**Solution: choosing the pressure that gives BiSbO4 (Cmmm) its wanted density**

Question: which pressure gives BiSbO4 (Cmmm) a density of 7.81 g/cm³, within 0.03 g/cm³? It is answered by runs with PBEsol in VASP. Results can be obtained for 0, 4, 8 and 12 GPa, and for no other settings.

Starting at 0 GPa, the result is 7.64 g/cm³. Next step: 4 GPa, chosen because the value is too low and pressure raises the density. This run gives 7.83 g/cm³. The run at 4 GPa gives 7.83 g/cm³ and so meets the target. The search needed two runs.